Identifying, among point defects in crystals that contain aluminium, a crystal with a specified maximum gap near the Fermi level

The search covers 8 point defects in crystals that contain aluminium, of which one with a maximum gap near the Fermi level of 0.431 eV, to within 0.100 eV, is required. Each candidate is calculated individually with LDA in VASP.

The table below lists the distance to the site's neighbours of each candidate, taken from earlier calculations.

| candidate | crystal structure | defect | mean distance to neighbours (Å) |
|---|---|---|---|
| Al3InN4 | Pm-3m | 3.12% C | 2.089 |
| AlGa2AsP2 | P3m1 | 12.5% Sn | 2.555 |
| Al2CdS4 | spinel | In-doped, cell of 28 atoms | 2.482 |
| Al4Ga2As5P | P3m1 | Ge-doped, cell of 36 atoms | 2.415 |
| AlN | wurtzite | Sn-doped, cell of 48 atoms | 2.141 |
| Al5GaN6 | Cm | 10% Sn | 2.124 |
| ScAlO3 | R3c | Sn-doped, cell of 40 atoms | 2.135 |
| Al2BiSb | R3m | Te-doped, cell of 28 atoms | 2.762 |

The choice is guided by a trend in earlier results for point defects in crystals that contain aluminium: those with a larger distance to the site's neighbours mostly show a smaller maximum gap near the Fermi level.

1. The search begins with Sn-doped AlN, whose maximum gap near the Fermi level is calculated to be 3.260 eV.
2. This result is too high, so a crystal with a larger distance to the site's neighbours is taken next: Te-doped Al2BiSb, with a distance to the site's neighbours of 2.762 Å. It gives 0.413 eV.

This identifies the crystal sought, and the search concludes after two runs.